I want the in-plane stress of NiS (R3m) to come to -2.0 GPa, within 0.4 GPa, and I search for the biaxial strain in the (0001) plane that achieves this with PET-MAD-S 1.6 calculations in UPET. I can only run the calculations at -2, -1, +1 and +2 %, so the answer must be picked from these settings.

The first calculation is at +2 %. It gives 3.7 GPa. The value so far is too high. Since more stretching needs more tensile stress, I know which side to search on, and I try +1 % next. It gives 2.0 GPa. According to a linear estimate from the last two runs, about -1.4 % should hit the target. The nearest available choice is -1 %. It yields -2.1 GPa. The target is met at -1 % with -2.1 GPa, and I stop after three runs.